We search 10 crystals with the spinel structure for one with a transverse speed of sound of 4.7 km/s to within 0.1 km/s, running PBEsol calculations in the unnamed plane-wave code one candidate at a time. Below, each candidate is listed with its mean atomic mass, which we already know.

```
candidate	mean atomic mass (u)
Ni2CuO4	35
ZnIn2S4	60
ZnIn2O4	51
In2CuO4	51
In2FeS4	59
Co2NiTe4	98
MgIn2O4	45
ZnAl2O4	26
ZnGa2O4	38
In2CdS4	67
```

We let earlier results for crystals with the spinel structure guide the choice. In those, the ones with a higher mean atomic mass mostly have a lower transverse speed of sound.

For Co2NiTe4, the first candidate, we obtain 2.3 km/s. The value falls short, so we look for a lower mean atomic mass. ZnGa2O4 has 38 u and gives 3.6 km/s. Too low. We move to ZnAl2O4, whose mean atomic mass is lower at 26 u, and get 4.7 km/s. That lies close enough to 4.7 km/s, so this is the crystal the search was meant to find.